**Density of states near the Fermi level among crystals that contain niobium**

For 9 crystals that contain niobium, the density of states near the Fermi level is calculated successively with vdW-DF-cx in SIESTA until one is found with a value of 0.34 states/eV per atom, within 0.02 states/eV per atom. Prior to these calculations, the structures were relaxed with PBE.

Each candidate's mean atomic mass has been determined previously and is shown below.

| candidate | structure | mean atomic mass (u) |
|---|---|---|
| HfNb2CN2 | I4mm | 67.4 |
| Nb3Ir | Pm-3n | 117.7 |
| CaSc2NbO6 | R32 | 31.9 |
| Zr3NbC4 | R-3m | 51.8 |
| Nb3Rh | Pm-3n | 95.4 |
| TaNbC2 | R-3m | 74.5 |
| SrNbO3 | cubic perovskite | 45.7 |
| TaNb3C4 | Cmmm | 63.5 |
| Nb3Ga | Pm-3n | 87.1 |

Earlier results for crystals that contain niobium show that those with a higher mean atomic mass mostly have a higher density of states near the Fermi level, and this tendency guides the choice of candidates.

The initial candidate, HfNb2CN2, gives a value of 0.30 states/eV per atom. As the result is too low, TaNbC2 is chosen next, its mean atomic mass of 74.5 u being higher. It produces 0.34 states/eV per atom. The value lies within the tolerance of the target, and the crystal sought has been identified after two runs.